# Searching among films with (11-20) faces for a target surface energy

Among 8 films with (11-20) faces, we look for a surface energy of 2.27 J/m², within 0.08 J/m². The surface energy of each candidate is calculated in turn, with PBEsol in Quantum ESPRESSO. The following table gives the mean nearest-neighbour distance for each candidate, as obtained in earlier calculations.

| candidate | crystal structure | film | mean nearest-neighbour distance (Å) |
|---|---|---|---|
| La2ScAlO6(11-20) | R-3 | 8.3 Å | 1.997 |
| CdSiAs2(11-20) | R3m | 8.2 Å | 2.388 |
| NbMoN2(11-20) | P-6m2 | 7.3 Å | 2.077 |
| LiAlO2(11-20) | R-3m | 8.4 Å | 1.879 |
| TaAs(11-20) | WC type | 8.4 Å | 2.578 |
| MgZn2P2(11-20) | P-3m1 | 7.8 Å | 2.424 |
| Na3YCl6(11-20) | R-3 | 3.5 Å | 2.636 |
| VAlC2(11-20) | P6_3mc | 4.9 Å | 1.872 |

We can use what is known about films with (11-20) faces. In earlier results, those with a larger mean nearest-neighbour distance mostly had a lower surface energy, and we choose the next candidate accordingly.

Our first calculation is for CdSiAs2(11-20), with a result of 0.30 J/m². We fell short, so next comes VAlC2(11-20), whose mean nearest-neighbour distance of 1.872 Å is smaller. Its result is 2.29 J/m². So this crystal fits the target within the tolerance, and we stop here.